Calculations with HSE06@PBE in GPAW 26.7.0 were run to find the biaxial strain in the (0001) plane that brought the band gap of GaInSe2 (P-6m2) to 1.08 eV within 0.03 eV. The structures were not relaxed in these runs. They had been relaxed earlier with r2SCAN+D3(BJ). The available runs covered -1.6, -0.8, 0, +0.8 and +1.6 %, and nothing in between or beyond.

The starting point was 0 %. The result was 1.26 eV.

This was too high. With only one run, the direction was not yet known, so a second run was made at +1.6 %. It gave 0.91 eV.

The last two runs, joined by a straight line, indicated about +0.82 %. At +0.8 %, the closest available, the result was 1.09 eV.

This satisfied the target value, 1.08 eV, within the tolerance. The search was stopped after three runs.